### Finding the biaxial strain in the (0001) plane that gives Ge7Te6Se (R3) a wanted mean nearest-neighbour distance

At which biaxial strain in the (0001) plane does the mean nearest-neighbour distance of Ge7Te6Se (R3) reach 2.7259 Å, within 0.0020 Å? This is answered with r2SCAN calculations in VASP. Possible runs are restricted to the settings -3.6, -2.4, -1.2 and 0 %.

At 0 % the result is 2.7420 Å.

The value so far is too high. Since stretching a crystal usually moves its atoms apart, the next setting should lie on the side that corrects this, so the next run uses −1.2 %. It gives 2.7259 Å.

This is within the tolerance, so the search stops here.